## A crystal with a chosen formation energy among crystals of space group R3

Using PBEsol in VASP, the formation energy was calculated for one candidate at a time, to find which of 9 crystals of space group R3 reaches -1.859 eV/atom, within 0.100 eV/atom. The table lists the volume per atom of the candidates, as obtained in earlier calculations.

```
candidate  volume per atom (Å³)
Lu2MgHfO6                12.291
KLiTa2Se6                23.557
Pd4Te5Se3                21.996
TiZn2SiO6                 9.306
Ru3WGe4                  14.383
Si3Sn3N8                 12.146
Nb2PbO6                  13.465
InAg4Bi                  20.097
YTiAl2O6                 10.212
```

Earlier results for crystals of space group R3 show that those with a larger volume per atom mostly have a higher formation energy. This guides the choice of the next candidate.

1. A first calculation for YTiAl2O6 yields a formation energy of -3.114 eV/atom.
2. Too low, so we looked for a larger volume per atom. The choice is Ru3WGe4, whose volume per atom is 14.383 Å³, and the result is -0.187 eV/atom.
3. A straight-line estimate through the last two results lands at a volume per atom of about 12.000 Å³. Since Si3Sn3N8, at 12.146 Å³, is closest among the rest, it was run next and gave -0.360 eV/atom.

The search aimed at -1.859 eV/atom and ends here without a hit. The results so far, together with the rule used to choose candidates, put the volume per atom of the wanted crystal between 10.212 Å³ and 12.146 Å³. No untried candidate lies in that window. Of the crystals computed, YTiAl2O6 came closest, with -3.114 eV/atom.